You wanted to know which of the 12 crystals that contain titanium has a formation energy of −3.330 eV/atom, within 0.100 eV/atom. Since the formation energy has to be calculated for one candidate at a time, I ran them one after another with LDA in GPAW 26.7.0. The following table gives the volume per atom of all the candidates, as found in earlier calculations.

```
candidate           volume per atom (Å³)
TiO2 (P4_2/nmc)                    9.327
NaTiSeS (Pmm2)                    24.640
SrLaTiAlO6 (F-43m)                10.980
Ti3VSi2Ge2 (Pmmm)                 14.115
TiGeO4 (Immm)                     11.074
Ti2Se3S (P3m1)                    19.113
TiGeO4 (I-4m2)                    10.822
Ti2InAg (P4mm)                    16.980
Ba2TiSnO6 (Pmm2)                  13.005
TiTaAl6 (Cmmm)                    15.216
Ba2HfTiO6 (Fm-3m)                 13.127
Sr2TiSnO6 (P4mm)                  12.250
```

The choice was guided by earlier results for crystals that contain titanium, where those with a larger volume per atom mostly also have a higher formation energy.

The first candidate was Ti3VSi2Ge2, with a formation energy of −0.481 eV/atom. That is too high, so next I took a crystal with a smaller volume per atom: TiO2, whose volume per atom is 9.327 Å³. It gave −3.300 eV/atom. That matches −3.330 eV/atom, so this crystal is the one the search was after.